Among 12 films that contain aluminium, we looked for an electron affinity of 4.274 eV, within 0.060 eV. The electron affinity was computed with PBE in GPAW 26.7.0 for one candidate at a time. All structures were first relaxed with PBEsol.

For each candidate, the band gap is known from earlier calculations, as shown in the following table.

```
candidate           crystal structure                    film  band gap (eV)
AlIn2Sb2As(11-20)                P3m1                   4.4 Å          1.406
Al2GaN3(11-20)                   P3m1                   9.4 Å          2.285
AlGa4InAs2P4(010)                  Cm                   5.9 Å          0.182
GaAlN2(010)                    Pmc2_1                  10.9 Å          2.334
AlIn5As6(010)                      Cm                  19.2 Å          0.627
Al2GaInS6(010)                     Cm                   7.4 Å          0.704
InAlN2(110)                     I-42d                   8.3 Å          0.954
Al3Ga2B5N10(11-20)                  –  7 Å, Ga at the surface          2.024
AlP(110)                  zinc blende                   3.9 Å          2.290
LiAlO2(11-20)                    R-3m                   5.6 Å          3.487
Al2GaAs2P(100)                   Imm2                   9.9 Å          0.781
Al3Sb2As(11-20)                  P3m1                  10.6 Å          0.570
```

We guided the choice by a trend seen in earlier results for films that contain aluminium. Those with a larger band gap mostly show a smaller electron affinity. The first candidate is Al2GaN3(11-20). Its electron affinity is 3.390 eV. The value is too low. The next candidate, InAlN2(110), has a smaller band gap of 0.954 eV and gives 4.267 eV. This is the crystal that was sought.